Search over biaxial strain in the (001) plane for a chosen in-plane stress of K3TeF (Pm-3m)

At which biaxial strain in the (001) plane does the in-plane stress of K3TeF (Pm-3m) come to -1.4 GPa, within 0.1 GPa? Calculations with PBEsol in GPAW 26.7.0 answer this. Results are available for -2.4, -1.2, +1.2 and +2.4 %, and nowhere in between.

First, at +2.4 %: 1.1 GPa. So far the result is too high, and more stretching needs more tensile stress. This points to +1.2 % as the next setting. It gives 0.6 GPa. Following a straight line through the last two points, the target should be reached near -3.6 %. At -2.4 %, the closest available setting, the result is -1.4 GPa. Since this lies within the tolerance of the target, no further runs are needed.